This search concerns 13 crystals of space group P-6m2, of which one with a maximum atomic spin moment within 0.1 μB of 1.9 μB is to be found. Each candidate is evaluated separately in Quantum ESPRESSO 7.5 with PBE. All structures were relaxed beforehand with PBEsol, and these geometries were kept for the present calculations. The table below lists the density of states near the Fermi level of the candidates, as determined in earlier calculations.

| candidate | DOS within 0.2 eV of the Fermi level (states/eV per atom) |
|---|---|
| MnGa2GeO6 | 0.13 |
| Y2MnFeO6 | 0.28 |
| Mn2CoPdGe2 | 0.73 |
| Mn2CoCuGe2 | 0.69 |
| Mn3Fe3Sn2 | 0.80 |
| Mn2CoAuGe2 | 0.79 |
| CoIrRu2 | 0.93 |
| Fe3Ni3Sn2 | 0.84 |
| Ti2Te2O | 0.89 |
| Mn3Fe3GeSn | 0.81 |
| Ti2Se2O | 0.83 |
| Ru4SiGe | 1.28 |
| CoRu5 | 0.89 |

For crystals of space group P-6m2, earlier results indicate that the maximum atomic spin moment is mostly smaller where the density of states near the Fermi level is higher. The candidates are chosen on this basis.

Starting with CoRu5, a value of 1.3 μB was obtained.

Being below the target, the result points to a lower density of states near the Fermi level. For Mn2CoPdGe2 (density of states near the Fermi level 0.73 states/eV per atom), the calculation gave 2.9 μB.

A linear estimate from the last two points places the target near a density of states near the Fermi level of 0.83 states/eV per atom. The closest remaining candidate is Ti2Se2O, at 0.83 states/eV per atom, which yielded 0.5 μB.

Joining the last two results by a straight line, the target corresponds to a density of states near the Fermi level of approximately 0.77 states/eV per atom. The calculation for Mn2CoAuGe2, the nearest remaining candidate at 0.79 states/eV per atom, gave 3.1 μB.

To bring the value down, the search moved to a higher density of states near the Fermi level: Mn3Fe3GeSn, with 0.81 states/eV per atom, gave 1.9 μB.

With this result inside the tolerance, the search among the crystals was concluded after five runs.